## Finding a crystal with a given bulk modulus among crystals of space group Amm2

We have 10 crystals of space group Amm2. We want one with a bulk modulus of 63.8 GPa, give or take 5.0 GPa. Each candidate is calculated separately with PBEsol in VASP 6.6.1. Here is the mean nearest-neighbour distance of each candidate. We know these from earlier calculations.

| candidate | mean nearest-neighbour distance (Å) |
|---|---|
| AlIn3As3P | 2.51 |
| SrCa3Zn2N4 | 2.06 |
| Mg4H7F | 1.93 |
| Al2In2As3P | 2.47 |
| NbInPb2O6 | 2.03 |
| Si3PbC4 | 1.93 |
| ZrPN3 | 1.73 |
| Mg4AsBrCl4 | 2.51 |
| Ni2Pd3PtSi3 | 2.36 |
| Ba2BiSbCl2O4 | 2.44 |

We can lean on earlier results for crystals of space group Amm2. In those, the bulk modulus is mostly lower where the mean nearest-neighbour distance is larger. So we pick candidates with that in mind.

Take Ni2Pd3PtSi3 first. It gives 211.6 GPa.

That is too high. So we want a crystal whose mean nearest-neighbour distance is larger. We take AlIn3As3P, with a mean nearest-neighbour distance of 2.51 Å. It gives 62.3 GPa.

That is close enough to the target. This crystal is the one, and it took two runs to find.